Using PBE in Quantum ESPRESSO, I searched for the biaxial strain in its plane at which the calculated film height of ZrAsBr (single layer) equals 3.221 Å to within 0.007 Å. Calculations can be carried out only at the following settings: 0, +1, +2 and +4 %.

The first run, at 0 %, gave 3.258 Å. Starting from an extreme setting gave a value that was too high. With every remaining setting on one side, +2 % was tried next, and the result was 3.187 Å. From a linear estimate through the last two points, the target should lie at roughly +1.0 %. I chose +1 % as the nearest available setting, which gave 3.223 Å. With this value inside the tolerance, I stopped the search after three runs in total.